Here the question is which of 14 crystals that contain zinc reaches a Young's modulus of 17.6 GPa within 4.0 GPa, answered by calculating one candidate at a time with SevenNet-l3i5 in SevenNet.

Earlier calculations provide the formation energy of each candidate, as given in the table below.

| candidate | formation energy (eV/atom) |
|---|---|
| ZnCd5Te3Se3 (Cm) | −0.535 |
| MgZnSnO4 (Imma) | −1.826 |
| Mg7ZnCd2Te10 (Pm) | −0.754 |
| LaMnZn2 (P4/mmm) | −0.051 |
| MnZn2Cu (P4/mmm) | −0.016 |
| ZnBeS2 (I-42d) | −0.932 |
| ZnCuO2 (P-4m2) | −0.858 |
| Zn3CdHgSe5 (Imm2) | −0.583 |
| Zn2GePbO6 (R3) | −1.254 |
| Zn2Hg2Se3S (Pm) | −0.428 |
| Mn3ZnCd2Te6 (P312) | −0.148 |
| Zn2CdHgS4 (P3m1) | −0.565 |
| MgZn2CdO4 (P1) | −1.612 |
| ZnCdHg2S4 (Amm2) | −0.414 |

For crystals that contain zinc, earlier results indicate that the Young's modulus is mostly lower where the formation energy is higher. This relation was used to choose candidates.

1. First in line is MgZn2CdO4, yielding 91.7 GPa.
2. As the value is above the target, Zn3CdHgSe5 is chosen next for its higher formation energy of −0.583 eV/atom, and it gives 46.6 GPa.
3. The value lies above the target. The search therefore moves to Mn3ZnCd2Te6, whose formation energy of −0.148 eV/atom is higher, and obtains 20.0 GPa.

This matches 17.6 GPa within the tolerance, and the search ends with this crystal.